**Finding the biaxial strain in the (0001) plane that gives Mg2ZnO3 (P-3m1) a chosen mean nearest-neighbour distance**

The question: at which biaxial strain in the (0001) plane does the mean nearest-neighbour distance of Mg2ZnO3 (P-3m1) reach 2.1017 Å, within 0.0020 Å? Calculations with LDA in GPAW answer it. Runs are available only at 0, +1, +2 and +3 %.

We begin at 0 %. The result is 2.0816 Å.

At this point the value is too low. A known fact helps here: stretching a crystal usually moves its atoms apart. It points the search toward +2 %. The value for +2 % is 2.1029 Å.

That result is close enough to the target of 2.1017 Å. The search stops here.

Interpolation gives about +1.89 % as the setting for exactly 2.1017 Å.